To identify which of 12 elemental crystals had an elastic constant C12 of 55.38 GPa within 7.00 GPa, the candidates were calculated individually with CHGNet 0.3.0 in the chgnet package. Previously calculated values of the mean nearest-neighbour distance for the candidates were as follows.

| candidate | structure | mean nearest-neighbour distance (Å) |
|---|---|---|
| Al | fcc | 2.8590 |
| Ag | bcc | 2.8600 |
| Fe | bcc | 2.4657 |
| Ti | hcp | 2.8905 |
| Bi | bcc | 3.4732 |
| Ac | fcc | 4.0057 |
| C | diamond | 1.5470 |
| Mn | bcc | 2.4225 |
| Pt | fcc | 2.8118 |
| Ta | bcc | 2.8786 |
| Co | hcp | 2.4811 |
| W | bcc | 2.7586 |

The choice of candidates was guided by earlier results for elemental crystals, in which the elastic constant C12 was mostly lower where the mean nearest-neighbour distance was larger.

The first calculation, for C, yielded 199.45 GPa. The value lay above the target, so the search moved to a larger mean nearest-neighbour distance. For W, with 2.7586 Å, the calculation gave 235.92 GPa. Contrary to the rule of thumb, the calculation for W led away from the target. The mean nearest-neighbour distance was therefore not a complete guide. To lower the result, a candidate with a larger mean nearest-neighbour distance was selected, namely Ac (4.0057 Å). It gave 23.53 GPa. Being too low, the result led to the choice of Bi, a crystal with a smaller mean nearest-neighbour distance of 3.4732 Å, which yielded 52.21 GPa. The crystal that met the target was Bi, with 52.21 GPa, found after four runs.